# Adjusting biaxial strain in the (001) plane to reach a target volume per atom in AlIn5N6 (P-4m2)

Target: a volume per atom of 14.733 Å³ for AlIn5N6 (P-4m2), within 0.010 Å³. Setting varied: biaxial strain in the (001) plane. Method: PET-OMAD-S in UPET. For this question, the choice is limited to 0, +0.75, +1.5 and +2.25 %, since those are the only settings at which runs are possible.

The first run, at 0 %, gives 14.568 Å³. The current value is too low, and stretching a crystal usually gives it more volume. This points to +0.75 % as the next setting. The run gives 14.639 Å³. The last two runs suggest, by a straight line, a setting of about +1.74 %. At +1.5 %, the closest available, the result is 14.697 Å³. Drawing a straight line through the last two results, the target falls at about +1.97 %. The nearest setting we can use is +2.25 %. It gives 14.755 Å³. Between the neighbouring settings +1.5 % and +2.25 % the result passes through the target of 14.733 Å³, but neither setting lands inside the tolerance. The best available is +2.25 %, giving 14.755 Å³. A straight-line estimate places the crossing near +1.97 %.

All of the runs discussed so far are summarised below, in the order in which they were performed.

```
strain (%)  volume per atom (Å³)
0                         14.568
0.75                      14.639
1.5                       14.697
2.25                      14.755
```